Which of 9 crystals of space group P-62m that contain platinum has a formation energy of -0.4649 eV/atom, within 0.0300 eV/atom? We calculate the formation energy one candidate at a time with LDA in VASP 6.6.1.

Known values of mean atomic mass for the candidates are as follows.

| candidate | mean atomic mass (u) |
|---|---|
| Pt6SiGe2 | 149.3 |
| Pt2Ge | 154.3 |
| YAlPt | 103.7 |
| YGaPt | 117.9 |
| PdPtSi | 109.9 |
| YMgPt | 102.8 |
| Pt5Mo | 178.6 |
| YInPt | 132.9 |
| GaPt2 | 153.3 |

For crystals of space group P-62m that contain platinum, a higher formation energy has mostly been found together with a higher mean atomic mass, and the selection relies on this.

1. Starting with Pt2Ge, we obtain a formation energy of -0.3683 eV/atom.
2. The value is too high. Next comes GaPt2, with a lower mean atomic mass of 153.3 u, giving -0.4791 eV/atom.

The search concludes with this crystal, which matches the target.